The question is simple to state: what biaxial strain in the (100) plane gives Ge4SnTe4Se (R3m) a mean nearest-neighbour distance of 2.7616 Å, to within 0.0030 Å? Calculations with r2SCAN+rVV10 in the unnamed plane-wave code provide the answer. The settings at which I am able to carry out runs are -3, -2, -1 and 0 %.

At 0 % the calculation gives 2.8145 Å. My result is too high at this point. Since stretching a crystal usually moves its atoms apart, the next setting should be −1 %. It gives 2.8031 Å. The direction was right and the step too small. At −2 %, further on, the value is 2.7843 Å. A straight line through the last two runs reaches the target at about −3.2 %. The nearest setting available is −3 %, which gives 2.7621 Å. That meets the target: at −3 % the value is 2.7621 Å.